Target: a density of 5.33 g/cm³ (tolerance 0.01 g/cm³) for Ga3InTe2Se2 (P3m1), adjusted through the biaxial strain in the (0001) plane. Method: PBE+D3(BJ), VASP. Within this data set, the setting takes the values -1, 0, +1 and +2 % only.

A first run was made at 0 %. It gives 5.40 g/cm³.

Because stretching a crystal usually lowers its density and the present value is too high, setting +1 % was taken next. It gave 5.33 g/cm³.

With this result inside the tolerance, the search is complete. It required two runs.